Matching a target band gap within crystals that contain lanthanum

Question: which of the 15 crystals that contain lanthanum reaches a band gap of 3.1 eV, within 0.2 eV? It is answered by calculating one candidate at a time with LDA in CP2K. All structures come from an earlier relaxation with PBEsol, a different method. Known in advance is the mean atomic mass of every candidate:

\begin{tabular}{lrr}
\hline
candidate & structure & mean atomic mass (u) \\
\hline
LaSc3B4O12 & R32 & 25.5 \\
La5Pb3C & P6\_3/mcm & 147.6 \\
NaLaZn4P4 & P2/m & 54.7 \\
LaY3Sc4O12 & Pm & 38.9 \\
KLaTiO4 & P4/nmm & 41.4 \\
LaAlO3 & Cmcm & 42.8 \\
LaAl2BiO6 & P4\_2/mcm & 49.8 \\
LaCuPO & P4/nmm & 62.4 \\
La2AlGaS6 & P4/mmm & 56.7 \\
La2MgTiO6 & P2\_1/c & 44.6 \\
LaCoO3 & Imma & 49.2 \\
LaNi3B4O12 & R32 & 27.5 \\
LaCu3S3 & R-3 & 60.8 \\
LaAlO3 & cubic perovskite & 42.8 \\
LaIn6 & P4/nbm & 118.3 \\
\hline
\end{tabular}

Guide for the choice: in earlier results for crystals that contain lanthanum, the band gap is mostly smaller where the mean atomic mass is higher.

Candidate one, LaY3Sc4O12, has a band gap of 4.3 eV. Too high. Next is LaCu3S3, chosen for its higher mean atomic mass of 60.8 u, and it gives 1.0 eV. A straight line through the last two results puts the target at a mean atomic mass of about 46.9 u. Of the crystals left, La2MgTiO6 comes nearest (44.6 u) and gives 3.3 eV. The search therefore ends here, after three runs, with the crystal that reaches 3.1 eV.